We have 10 crystals that contain molybdenum and want one with a maximum zone-centre phonon frequency without LO shift of 248.40 cm⁻¹, give or take 20.00 cm⁻¹. Each candidate gets its own PBEsol calculation in the unnamed code.

The search can draw on the mean atomic mass, known for all candidates and listed below.

| candidate | structure | mean atomic mass (u) |
|---|---|---|
| MoB2 | P6_3/mmc | 39 |
| InMo3 | P4/mmm | 101 |
| TiTaMo | I4mm | 108 |
| MoN | P6_3/mmc | 55 |
| TiMo3 | Pm-3n | 84 |
| TaAlMoC | P6_3mc | 79 |
| Al5Mo3 | P4/mmm | 53 |
| WMo | R-3m | 140 |
| ZrHfMo2N4 | P2/m | 65 |
| Nb4MoCN4 | P3m1 | 54 |

Among crystals that contain molybdenum, a higher mean atomic mass mostly goes with a lower maximum zone-centre phonon frequency without LO shift, according to earlier results. The search uses this to pick its next candidate.

ZrHfMo2N4 goes first, with a maximum zone-centre phonon frequency without LO shift of 603.03 cm⁻¹.

Too high. We turn to InMo3, whose mean atomic mass is higher at 101 u, and obtain 269.46 cm⁻¹.

A straight line through the last two results puts the target at a mean atomic mass of about 103 u. Of the remaining candidates, TiTaMo comes nearest with 108 u, and it gives 240.92 cm⁻¹.

With that, the search finds its crystal and ends.